Matching a prescribed shear modulus within a set of crystals of space group Cmmm that contain oxygen

The question is which of 14 crystals of space group Cmmm that contain oxygen has a shear modulus of 123.77 GPa, within 2.00 GPa. I calculate the shear modulus for one candidate at a time with rigid-ion Morse in LAMMPS.

Earlier calculations give the following volume per atom for the candidates.

| candidate | volume per atom (Å³) |
|---|---|
| SnSiO4 | 10.1 |
| BaCa2Ti3O9 | 11.9 |
| Ba2CaSn3O9 | 13.7 |
| MgZnO2 | 12.4 |
| TiSnO4 | 11.2 |
| Ba3Zr2SnO9 | 14.5 |
| ZrSnO4 | 12.4 |
| Ba2CaTi3O9 | 12.4 |
| SrCaZr2O6 | 13.7 |
| ZrGeO4 | 11.1 |
| Zr2Sn3O10 | 12.3 |
| TiSiO4 | 9.4 |
| SiGeSn2O8 | 10.4 |
| BaSr2Zr2SnO9 | 14.2 |

For crystals of space group Cmmm that contain oxygen, earlier results show the volume per atom and the shear modulus mostly moving in opposite directions: a larger volume per atom, a lower shear modulus. I choose the candidates with this in mind. The first candidate is Zr2Sn3O10, which gives 115.97 GPa. The last value is too low. I continue with BaCa2Ti3O9, whose volume per atom of 11.9 Å³ is smaller, and get 94.24 GPa. For BaCa2Ti3O9, the value went the wrong way, contrary to the rule of thumb, so the volume per atom does not decide everything. I go on. Since the result falls short of the target, I choose SiGeSn2O8, with a smaller volume per atom of 10.4 Å³. It yields 130.40 GPa. From a straight line through the previous two points, I expect the target at a volume per atom of roughly 10.7 Å³. I calculate ZrGeO4 (11.1 Å³), the nearest one left, and obtain 135.26 GPa. The result for ZrGeO4 moved away from the target, against the rule of thumb. The volume per atom is clearly not all that counts. I continue the search. With the result above the target, I go to a larger volume per atom and calculate TiSnO4 (11.2 Å³). It gives 124.42 GPa. That matches the target of 123.77 GPa within the tolerance, and I stop after five runs.